Screening crystals that contain tellurium for a chosen band gap

Let's find a crystal among 12 crystals that contain tellurium whose band gap is 1.9 eV, within 0.1 eV. We run GPAW with r2SCAN on one candidate at a time. Before any of this, the structures had already been relaxed with PBEsol.

Here is the mean atomic mass of each candidate, known before the search starts.

```
candidate             mean atomic mass (u)
NaPTeSe (R3m)                           65
Li2Te (antifluorite)                    47
NaLiHgTe2 (P-4m2)                       97
Zn3Be3Te2Se3S (P31m)                    62
Zn4TeSe2S (Pm)                          72
GeSn3Te2Se2 (Cm)                       105
CdHgTeSe (P3m1)                        130
Zn2Cd2TeSe3 (Cm)                        90
Cr2SbTe (P-6m2)                         88
GeSnTe2 (Cm)                           112
Cd8Te3Se5 (P3m1)                       105
LaMg2Te3F (P-6m2)                       84
```

Among crystals that contain tellurium, earlier results show that a higher mean atomic mass mostly comes with a smaller band gap. This guides which candidate we try next. Starting with CdHgTeSe, the band gap is 0.0 eV. As the result falls short of the target, LaMg2Te3F, with a lower mean atomic mass of 84 u, is calculated next and gives 1.9 eV. We can stop here. LaMg2Te3F comes out at 1.9 eV, which is on target, after two runs.